### Finding the pressure at which GaAs (zinc blende) attains a chosen density

At what pressure does GaAs (zinc blende) reach a density of 5.291 g/cm³, within 0.020 g/cm³? I addressed this with a series of PBE calculations in VASP. Calculations can be carried out only at the following settings: 0, 1.5, 3 and 6 GPa.

My first run used 0 GPa and gave a value of 5.062 g/cm³.

The value obtained so far was too low. Since pressure raises the density, I chose 3 GPa as the next setting, which gave 5.290 g/cm³. With this value inside the tolerance, I stopped the search after two runs in total.